# A target band gap among crystals that contain gallium

Out of 12 crystals that contain gallium, we want the one with a band gap of 0.59 eV, within 0.06 eV. Candidates are calculated in turn with r2SCAN+rVV10, using the unnamed plane-wave code. This table gives the known mean atomic mass for every candidate.

| candidate | structure | mean atomic mass (u) |
|---|---|---|
| GaCu2Ag4Sn | Amm2 | 93.4 |
| Ga2InAsP2 | Cc | 65.2 |
| AlGaIn4N6 | Cm | 53.3 |
| GaAu5P | P4/mmm | 155.1 |
| GaTe | P6_3mc | 98.7 |
| AlGa3As2P2 | R3m | 56.0 |
| AlGaAg2S4 | Ama2 | 55.1 |
| GaInP2 | P3m1 | 61.6 |
| GaBSb2 | P-6m2 | 81.0 |
| Ga2CCl2 | P-3m1 | 44.5 |
| ScGa3GeTe7 | P3m1 | 101.7 |
| Al3GaAs2P2 | R3m | 45.3 |

In earlier results for crystals that contain gallium, the band gap was mostly smaller where the mean atomic mass was higher. This tells us which candidate to try next. For Al3GaAs2P2, the first candidate, the band gap is 1.70 eV. Above the target, so a higher mean atomic mass is next: GaTe with 98.7 u. Result: 0.57 eV. That matches the target 0.59 eV within the tolerance, so this is the crystal we wanted.